Target: a band gap of 2.7 eV, within 0.1 eV, among 13 crystals that contain zinc. Candidates are computed one by one using LDA in SIESTA. Prior to these runs, each structure was relaxed with r2SCAN.

Each candidate with its known mean atomic mass:

```
candidate   structure  mean atomic mass (u)
ZnAg2SnS4         I-4                 66.01
ZnSnAs2         I-42d                 83.48
CaZn10Cd       P6/mmm                 67.19
Zn5TeSeS3         R3m                 62.97
Zn5CdW2N8          P1                 57.44
ZnCdTeSe          R3m                 96.09
ZnGeO3            R-3                 37.20
Mg6ZnO7        I4/mmm                 23.09
ZnNi           P4/mmm                 62.04
ZnIn4CdSe8         C2                 90.63
Zn3Pt3Sn2        Pmm2                127.35
MgZnCd3Te5        R3m                106.49
Sc2ZnGeO6       P-6m2                 32.39
```

For crystals that contain zinc, earlier results mostly pair a higher mean atomic mass with a smaller band gap, and this guides the search.

Starting with ZnSnAs2, the band gap comes out as 0.0 eV. Since the value is too low, we pick Sc2ZnGeO6 with its lower mean atomic mass (32.39 u) and obtain 0.5 eV. Too low. Next is Mg6ZnO7, with the lower mean atomic mass of 23.09 u, giving 3.0 eV. The search ends without a match. The results so far and the search rule put the wanted mean atomic mass between 23.09 u and 32.39 u, and no untried candidate falls in that range. The closest result was that of Mg6ZnO7, at 3.0 eV.